A hunt through films with (11-20) faces that contain selenium for a target surface energy

Among 13 films with (11-20) faces that contain selenium, we calculate the surface energy of one candidate at a time with PET-MAD-S 1.6 in UPET, looking for one within 0.02 J/m² of 0.54 J/m². Previous calculations provide a starting point: the mean nearest-neighbour distance of each candidate, shown here.

```
candidate          crystal structure    film  mean nearest-neighbour distance (Å)
SnPb4Se5(11-20)                 R-3m   6.6 Å                                2.793
PtTeSe(11-20)                   P3m1   9.8 Å                                2.507
InCuSe2(11-20)                  P3m1   8.1 Å                                2.446
Pb3Te2Se(11-20)                P-3m1   4.6 Å                                2.931
HgSe(11-20)                 wurtzite   4.3 Å                                2.564
Zn3SeS2(11-20)                  P3m1   5.8 Å                                2.296
Mg3ZnSe4(11-20)                 R-3m   9.6 Å                                2.527
PdSe(11-20)                NiAs type   7.6 Å                                2.535
GaSe(11-20)                NiAs type   7.7 Å                                2.552
In2TeSe(11-20)                  R-3m   8.5 Å                                2.875
Zn4TeSe2S(11-20)                P3m1  10.2 Å                                2.394
SnPbTeSe(11-20)                  R3m   4.4 Å                                2.832
Zn2HgTe2Se(11-20)               P3m1   6.4 Å                                2.563
```

Earlier results for films with (11-20) faces that contain selenium offer a useful guide: those with a larger mean nearest-neighbour distance mostly have a lower surface energy. InCuSe2(11-20) goes first, and its surface energy comes out at 0.33 J/m². Since the value falls short, we look for a smaller mean nearest-neighbour distance and choose Zn3SeS2(11-20), with 2.296 Å. Its result is 0.53 J/m². This crystal fits the target of 0.54 J/m², and the search ends here.